Finding the biaxial strain in the (100) plane that gives Ba2CuHgO4 (P4/mmm) a chosen volume per atom

The aim is to find the biaxial strain in the (100) plane at which Ba2CuHgO4 (P4/mmm) has a volume per atom of 18.219 Å³, within 0.030 Å³. The runs were made with PBEsol in VASP. For this question the available settings are 0, +0.8, +1.6 and +2.4 %. No other values can be computed.

The result of the first run, at 0 %, is 18.033 Å³. It is known that stretching a crystal usually gives it more volume. As the value obtained so far is too low, the search moves to +1.6 %, and the result there is 18.430 Å³. A linear estimate from the last two results places the target near +0.75 %, so the next run is at +0.8 %, the closest setting. It gives 18.229 Å³. This meets the target of 18.219 Å³ within the tolerance, and no further runs are needed.